### Identifying, among crystals of space group Cm, a crystal with the required Young's modulus

Which of 14 crystals of space group Cm attains a Young's modulus of 154.68 GPa, within a tolerance of 6.00 GPa? Candidates are calculated in turn, at the PET-OMAD-S level in UPET 0.3.1. The volume per atom of every candidate is already known from previous calculations. The values are as follows.

| candidate | volume per atom (Å³) |
|---|---|
| Cs4GeSnICl11 | 31.48 |
| Cd4TeS3 | 26.90 |
| Al2PN | 14.75 |
| Zn2CdHgP2BrCl | 25.14 |
| AlGa2InSb2As2 | 27.04 |
| YSc3GaInN6 | 11.70 |
| Al3Ga3Sb2As3P | 24.11 |
| Ta4Nb2AsPC4 | 13.96 |
| Al3In3As5P | 24.91 |
| Al8In2Sb5P5 | 25.24 |
| Mg6Se5S | 25.52 |
| HfSiC2 | 12.71 |
| Sb2As2Te5Se | 28.30 |
| Pd3Pt5Si4Ge4 | 15.39 |

Which candidate to try is decided with reference to crystals of space group Cm, for which earlier work shows that a larger volume per atom is mostly accompanied by a lower Young's modulus.

1. First in line is Al3Ga3Sb2As3P, with a calculated Young's modulus of 88.16 GPa.
2. This is too low, so a crystal with a smaller volume per atom is taken next: Pd3Pt5Si4Ge4, whose volume per atom is 15.39 Å³. It gives 157.38 GPa.

The target of 154.68 GPa is matched to within the tolerance, and the search among the crystals stops here.